Task: among 11 crystals of space group R3m that contain sulfur, find one with a formation energy of -1.063 eV/atom, within 0.030 eV/atom. Each candidate is calculated separately with rev-vdW-DF2 in VASP 6.6.1. For every candidate, the mean atomic mass is already available:

| candidate | mean atomic mass (u) |
|---|---|
| Al2SeS | 41 |
| ZnGa2S4 | 48 |
| VS2 | 38 |
| CrPtTeS | 102 |
| MgSnS3 | 48 |
| InGe2SbS5 | 60 |
| ReMoS4 | 68 |
| In8SeS7 | 76 |
| ScGe2BiS5 | 62 |
| NiPtTeS | 103 |
| ZnSnS2 | 62 |

In earlier results for crystals of space group R3m that contain sulfur, crystals with a higher mean atomic mass mostly show a higher formation energy. That is the rule used here to select candidates.

The search begins with InGe2SbS5, whose formation energy is -0.413 eV/atom. The result is too high, so the search moves to a lower mean atomic mass. For VS2, with 38 u, the value is -1.043 eV/atom. The search among the candidates therefore ends with this crystal, whose result lies within the tolerance.